### Among crystals that contain tellurium, one with the right elastic constant C11

Which of 9 crystals that contain tellurium has an elastic constant C11 of 194.3 GPa, within 3.0 GPa? To find out, the elastic constant C11 is calculated with PBE+D3(BJ) in VASP 6.6.1, one candidate at a time. From earlier calculations, the mean nearest-neighbour distance of each candidate is already known:

| candidate | structure | mean nearest-neighbour distance (Å) |
|---|---|---|
| Ga4TeSe3 | P3m1 | 2.4868 |
| BiPTe2Se | R3m | 2.8655 |
| BiSbTe2Se | R3m | 3.0176 |
| ReTeS | P6_3mc | 2.4998 |
| LaTeCl | P6_3mc | 3.0014 |
| Ga2TeSe | R3m | 2.5126 |
| BiAsTe2Se | R3m | 2.9219 |
| Mo2TeSeS2 | R3m | 2.4806 |
| BiSbTe3 | R3m | 3.0630 |

Earlier results for crystals that contain tellurium show that those with a larger mean nearest-neighbour distance mostly have a lower elastic constant C11. This guides the choice of the next candidate. We begin with BiSbTe2Se. Its elastic constant C11 comes out as 82.8 GPa. The result is too low. Aiming higher, we pick a candidate with a smaller mean nearest-neighbour distance, namely Mo2TeSeS2 with 2.4806 Å, and obtain 196.3 GPa. This crystal meets the target, and the search stops here.